Screening films with (11-20) faces for a wanted ionisation energy

We are looking among 8 films with (11-20) faces for one with an ionisation energy of 4.018 eV, to within 0.070 eV. Each candidate is calculated separately with revPBE+D3(BJ) in VASP. The crystal structures were relaxed beforehand with PBEsol, not with the method used for these values. The table below lists the band gap of each candidate, taken from earlier calculations.

| candidate | crystal structure | film | band gap (eV) |
|---|---|---|---|
| Ca2BrCl3(11-20) | P-6m2 | 7.1 Å | 4.32 |
| CaLiGaAs2(11-20) | P3m1 | 8.3 Å | 0.72 |
| GaInP2(11-20) | P3m1 | 8.0 Å | 1.74 |
| KHgSb(11-20) | P6_3/mmc | 4.8 Å | 1.01 |
| Li2AlAuAs2(11-20) | R3m | 8.5 Å | 0.60 |
| Al4SbAsP2(11-20) | R3m | 4.0 Å | 1.96 |
| GaInN2(11-20) | P3m1 | 10.1 Å | 0.81 |
| AlAuTe2(11-20) | R3m | 8.9 Å | 1.39 |

For films with (11-20) faces, earlier results show an ionisation energy that is mostly higher where the band gap is larger. We let this guide which candidate to try.

First up is GaInN2(11-20), with a result of 5.211 eV. To bring the value down we choose a smaller band gap: Li2AlAuAs2(11-20) has 0.60 eV and gives 3.946 eV. Since we fell short, we look for a larger band gap. CaLiGaAs2(11-20), at 0.72 eV, gives 4.021 eV. The result lies within the tolerance, so this crystal is the one we wanted.